Which of the crystals of space group Cm has the density I want?

My aim was a crystal with a density of 6.70 g/cm³, within 0.08 g/cm³, chosen from 11 crystals of space group Cm. I calculated each candidate's density in turn with PBEsol in VASP 6.6.1.

Each candidate's mean atomic mass was available before the search:

```
candidate     mean atomic mass (u)
Cu4GeSnTe6                   100.9
GaIn2P3                       65.4
Sn2SeS                        87.1
GaIn5Sb5As                   110.6
Mg5Zn3TeSeS6                  44.8
Sc4Al3N7                      25.6
Y3ScGaInN6                    48.4
CuAgGeS3                      56.7
Ge2BiSbTe5                   123.8
MgZnHgTe3                    112.2
Si2Ge5Sn5                     84.4
```

Earlier results for crystals of space group Cm show that those with a higher mean atomic mass mostly have a higher density, and I used this to guide my choice. I started with Si2Ge5Sn5, which gives 5.18 g/cm³. Falling short of the target, I turned to a crystal with a higher mean atomic mass, Ge2BiSbTe5 at 123.8 u. It gives 6.71 g/cm³. So Ge2BiSbTe5 it is, with 6.71 g/cm³. That took two runs.